Which of 14 crystals that contain magnesium has a formation energy of -0.412 eV/atom, within 0.080 eV/atom? We calculated the formation energy with PBE in Quantum ESPRESSO, one candidate at a time.

Values of the mean nearest-neighbour distance from earlier calculations are collected for all candidates in the following table.

| candidate | structure | mean nearest-neighbour distance (Å) |
|---|---|---|
| MgCd2Ag3 | P-3m1 | 2.8931 |
| MgCdSeS | P3m1 | 2.5247 |
| MgIr3N | Pm-3m | 2.2186 |
| SrMg2 | cubic Laves | 3.4017 |
| Mg4Se3S | Pm-3m | 2.7214 |
| MgTiO3 | R-3 | 1.9120 |
| Mg5Hg3Se4S4 | R3m | 2.5523 |
| Mg2SnO4 | spinel | 2.0252 |
| MgBeS4 | P2_1/c | 2.2127 |
| MgCdTe2 | R3m | 2.8362 |
| MgHf2IN3 | P4/mmm | 2.2999 |
| MgH4BrClO2 | Cm | 1.3976 |
| MgCdSe2 | R3m | 2.6264 |
| Mg2NiAu | P4/mmm | 2.7677 |

Among crystals that contain magnesium, a larger mean nearest-neighbour distance has mostly been found together with a higher formation energy in earlier results, and the selection of candidates was guided accordingly. The calculation for MgHf2IN3, taken first, gives -1.251 eV/atom. With the value below the target, the search moved to Mg2NiAu, a crystal with a larger mean nearest-neighbour distance (2.7677 Å), which gives -0.364 eV/atom. This crystal thus satisfies the target of -0.412 eV/atom within the tolerance and is the one sought.